Goal: a lattice parameter a of 3.968 Å for NiSb (NiAs type), within 0.001 Å, by varying the share of Ni replaced by Fe. All runs use SevenNet-0 in SevenNet. Runs are possible only at 0, 6.25, 12.5 and 25 %.

The search starts at 25 % with a result of 3.952 Å.

Result of the first run, at the edge of the range: too low. The search therefore moves to the only side left and runs 6.25 %, obtaining 3.969 Å.

Result at 6.25 %: 3.969 Å. This meets the target, and the search ends after two runs.

By interpolation, the setting for exactly 3.968 Å is about 7.35 %.